At what biaxial strain in the (0001) plane does Al2SbAs (P3m1) reach a density of 4.057 g/cm³, within 0.009 g/cm³? Calculations with PBEsol in VASP 6.6.1 can answer that, as follows. Of all the settings one might want, only -3, -2, -1 and 0 % can actually be computed.

A first run at 0 % comes out at 4.000 g/cm³. The value so far is too low. Since stretching a crystal usually lowers its density, the next setting to try is -1 %, which gives 4.061 g/cm³. That falls within the tolerance around the target, which ends the search. Between the runs, an interpolation gives about -0.93 % as the setting for exactly 4.057 g/cm³.